Which of 15 films with (11-20) faces has an electron affinity of 4.7 eV, within 0.1 eV? Calculations with PBEsol in Quantum ESPRESSO 7.5 answer this, one candidate at a time. The band gap of each candidate is already known from earlier calculations and is listed in the following table.

```
candidate,crystal structure,film,band gap (eV)
GeSnPbC(11-20),P3m1,8.1 Å,0.385
ScAlIn2N4(11-20),–,"7 Å, Al at the surface",1.419
In5SbAs4(11-20),R3m,6.6 Å,0.322
ZnSiN2(11-20),R3m,9.2 Å,1.204
Zn5TeSe2S2(11-20),R3m,7.9 Å,1.950
LiGaO2(11-20),R-3m,7.3 Å,2.470
Sc2O3(11-20),R3m,10.2 Å,3.803
CdPbSeS(11-20),R3m,6.0 Å,1.397
Cd2PCl(11-20),P3m1,6.5 Å,1.166
MgZnCd2O4(11-20),P3m1,6.8 Å,0.961
BeO(11-20),wurtzite,4.0 Å,5.277
Pb2SeS(11-20),R-3m,8.5 Å,1.139
Li2Ag2BrCl3(11-20),R3m,5.7 Å,2.518
In2AsN(11-20),R3m,7.7 Å,0.333
Zn2TeSe(11-20),P3m1,8.3 Å,1.937
```

Earlier results for films with (11-20) faces show that those with a larger band gap mostly have a smaller electron affinity. This guides the choice among the candidates.

We begin with BeO(11-20), for which the calculation gives 1.7 eV. Being too low, this points towards a smaller band gap. The candidate MgZnCd2O4(11-20), with a band gap of 0.961 eV, gives 4.7 eV. With this value inside the tolerance, the crystal in question has been found.